This section identifies which of 10 crystals with the wurtzite structure has a lattice parameter c of 6.809 Å, within 0.070 Å. The lattice parameter c is calculated for one candidate at a time with AM05 in VASP.

Already known for all candidates is the mean atomic mass, shown in the table below.

| candidate | mean atomic mass (u) |
|---|---|
| GeSn | 95.7 |
| InN | 64.4 |
| MgTe | 76.0 |
| GeC | 42.3 |
| ZnO | 40.7 |
| SiGe | 50.4 |
| GaP | 50.3 |
| ZnSe | 72.2 |
| MgS | 28.2 |
| InP | 72.9 |

Earlier results for crystals with the wurtzite structure show that those with a higher mean atomic mass mostly have a larger lattice parameter c. This trend guides the choice of candidates. The search begins with GaP, whose lattice parameter c comes out as 6.318 Å. Since the result is too low, InN is chosen next for its higher mean atomic mass (64.4 u). Its calculation yields 5.718 Å. For InN, the value departs from the target rather than approaching it. The mean atomic mass thus accounts for only part of the variation, and further candidates are needed. A result below the target calls for a crystal with a higher mean atomic mass. The next candidate, GeSn (95.7 u), gives 7.109 Å. Since the result is too high, InP is chosen next for its lower mean atomic mass (72.9 u). Its calculation yields 6.818 Å. The result matches the target of 6.809 Å within the tolerance, so this is the crystal that was looked for.